**Search over biaxial strain in the (11-20) plane for a target minimum direct gap of LiTaO3 (R3c)**

For LiTaO3 (R3c), the biaxial strain in the (11-20) plane is varied until the minimum direct gap comes to 3.497 eV, within 0.020 eV. The calculations use LDA in SIESTA. Calculations are limited to -2.4, -1.2, 0, +1.2 and +2.4 %.

A first calculation at 0 % yields 3.735 eV. The value is too high, and a single point gives no direction. A second run at +2.4 % gives 3.495 eV. This matches the target within tolerance. Two runs in total. Exactly 3.497 eV corresponds to roughly +2.38 %, interpolated between the runs.